### Which biaxial strain in the (010) plane brings AlGaInN3 (Cm) to the desired mean nearest-neighbour distance

At which biaxial strain in the (010) plane does the mean nearest-neighbour distance of AlGaInN3 (Cm) reach 1.9684 Å, within 0.0020 Å? To answer this I ran calculations with PET-OMat-S in UPET 0.3.1. Runs are possible only at the following settings: -2.4, -1.2, 0, +1.2 and +2.4 %.

The calculation at 0 %, the first of the series, gave 1.9576 Å.
With the result too low, I relied on the fact that stretching a crystal usually moves its atoms apart. That points towards +1.2 %, which gave 1.9692 Å.
As this is within the tolerance, no further runs were needed. The search took two runs in total.